Here is how I searched 8 films with (100) faces for an ionisation energy of 5.234 eV, to within 0.030 eV. Each candidate was calculated separately with r2SCAN+D3(BJ) in the unnamed code. The structures themselves come from an earlier relaxation with PBEsol. I already had the band gap of every candidate from previous calculations, listed below.

```
candidate	crystal structure	film	band gap (eV)
Mg2SiSnN4(100)	I-4	4.7 Å	1.162
AlIn4As3P2(100)	I-4m2	6.3 Å	0.605
Zn5Se2S3(100)	C2	17.3 Å	1.801
Mg5Zn10Te9Se6(100)	–	11 Å, Se at the surface	2.122
AlIn2Sb2As(100)	Imm2	4.4 Å	1.527
MgZn2Te3(100)	–	11 Å, Te at the surface	2.346
Mg5Zn10Te9S6(100)	–	11 Å, S at the surface	1.892
Sr2ZrTiO6(100)	I4/m	11.2 Å	3.460
```

For films with (100) faces, previous results suggest that a larger band gap tends to mean a higher ionisation energy, and I picked candidates accordingly.

1. I started with Sr2ZrTiO6(100), whose ionisation energy came out at 6.399 eV.
2. Too high. Next I took Zn5Se2S3(100), whose band gap is smaller (1.801 eV), and got 5.953 eV.
3. The result exceeded the target, and a candidate with a smaller band gap was chosen, AlIn4As3P2(100) at 0.605 eV. This gave 5.248 eV.

So this is the crystal I was looking for, and I stopped after three runs.